Choice of strain along [111] under uniaxial stress for a target uniaxial stress of InN (zinc blende)

The aim is to find the strain along [111] under uniaxial stress at which the uniaxial stress of InN (zinc blende) reaches −3.716 GPa, within 0.400 GPa. Calculations with PBE in VASP are used. Only the settings -2, -1, +1 and +2 % are accessible to the calculations.

At +1 %, the first run yields 1.919 GPa. Because more stretching needs more tensile stress, a value that is too high points to the next setting, −1 %. It gives −1.889 GPa. The last two runs, joined by a straight line, point to about −2.0 %. The nearest setting, −2 %, gives −3.790 GPa. This is within tolerance of the target, −3.716 GPa, and the search ends after three runs.